For TiClO (Pmmn), I look for the strain along [010] under uniaxial stress at which the volume per atom comes to 15.965 Å³, within 0.009 Å³, using rev-vdW-DF2 in VASP 6.6.1. Keep in mind that the setup allows -2.25, -1.5, -0.75 and 0 % and nothing else.

My first run is at 0 %. It gives 16.140 Å³. At this point the result is too high, and stretching a crystal usually gives it more volume. That points to −0.75 %, and the run there gives 16.080 Å³.

Going by a straight line through the last two points, the target lies at about −2.19 %. So I take −2.25 %, the nearest setting, which gives 15.969 Å³. This lies within the tolerance, so I stop the search.